## Matching a target minimum direct gap within a set of crystals of four elements

The target is a minimum direct gap of 3.3 eV ± 0.2 eV. Among 11 crystals of four elements, candidates are calculated one by one using HSE06@PBE (GPAW 26.7.0). Crystal structures were relaxed beforehand with r2SCAN.

The candidates and their known mean atomic mass:

| candidate | mean atomic mass (u) |
|---|---|
| Ba3CaTa2O9 (P6_3/mmc) | 63.9 |
| HfSiSn2O8 (Immm) | 47.7 |
| MgCd2Te2Se (P3m1) | 97.2 |
| La2YAlO6 (P-6m2) | 49.0 |
| ZrHfGe2O6 (P4mm) | 51.1 |
| Hf2SiGeO8 (Cmm2) | 48.8 |
| MgZn2CdTe4 (Cm) | 97.2 |
| Cs2ZrI3Br3 (R3m) | 108.6 |
| Rb2NaAlF6 (Fm-3m) | 33.5 |
| Sr2NbInO6 (Fm-3m) | 47.9 |
| La2LuY3O9 (P3m1) | 57.6 |

Earlier results for crystals of four elements show that a higher mean atomic mass mostly accompanies a smaller minimum direct gap. This trend guides the choice of candidates.

For Rb2NaAlF6, the first candidate, the calculated minimum direct gap is 9.5 eV. This is above the target, so the next candidate has a higher mean atomic mass: Cs2ZrI3Br3, with a mean atomic mass of 108.6 u. It gives 3.3 eV. With this result, the crystal matching the target of 3.3 eV is found.